We want to find, among 12 crystals of space group P3m1, one whose mean nearest-neighbour distance is 2.37 Å to within 0.02 Å. Each candidate is calculated in turn with SevenNet-0 in SevenNet.

Each candidate's mean atomic mass is known in advance, as shown in the following table.

| candidate | mean atomic mass (u) |
|---|---|
| Cd2AsCl | 83.8 |
| Zn2CdSeS2 | 64.4 |
| AlCuAg | 66.1 |
| SiGe7 | 67.1 |
| InAgAu2Sn | 147.1 |
| In3As2P | 87.5 |
| TaNb2Co8Mo | 77.8 |
| Zn3SeS2 | 56.5 |
| AlBN2 | 16.5 |
| Cd2SbBr | 106.6 |
| Cd2AsBr | 94.9 |
| HgZnTe2 | 130.3 |

Earlier results for crystals of space group P3m1 show that those with a higher mean atomic mass mostly have a larger mean nearest-neighbour distance, and this guides which candidate to try next.

1. The first candidate is SiGe7, and its mean nearest-neighbour distance comes out as 2.46 Å.
2. The target lies below this value. The next crystal should have a lower mean atomic mass, and Zn3SeS2, at 56.5 u, is chosen. Its result is 2.38 Å.

This crystal meets the tolerance, and the search closes after two runs.